# Screening crystals that contain tin by band gap

The goal is a band gap of 0.80 eV, within 0.07 eV. There are 10 crystals that contain tin to choose from, and each is calculated with PBEsol in VASP 6.6.1 only when needed. Each candidate's mean atomic mass is given below. It does not need to be calculated:

```
candidate,structure,mean atomic mass (u)
Cu12Sn3Sb,Pmm2,78
ZnSnAs2,Amm2,83
TaCoSn2O6,Fm-3m,57
TiSi2SnO8,Immm,29
Pt2Re2SnSb,R3m,167
SnSeO4,Cmmm,44
BeAg2SnSe4,I-4,82
Ge4Sn3C,R3m,82
SnO2,Fddd,50
Al3Sn,C2/m,50
```

For crystals that contain tin, the mean atomic mass and the band gap mostly move in opposite directions in earlier results, with a higher mean atomic mass going with a smaller band gap. The choice below follows this.

The search begins with ZnSnAs2, whose band gap is 0.00 eV. Since the result is too low, we pick a crystal with a lower mean atomic mass, namely SnSeO4 (44 u), and get 0.38 eV. That is too low, so the next candidate should have a lower mean atomic mass: TiSi2SnO8, with 29 u. It gives 1.86 eV. No untried candidate has a mean atomic mass between 29 u and 44 u, which is where the results so far and the search rule place the wanted crystal. With that, the search is over after three runs. The nearest value came from SnSeO4: 0.38 eV.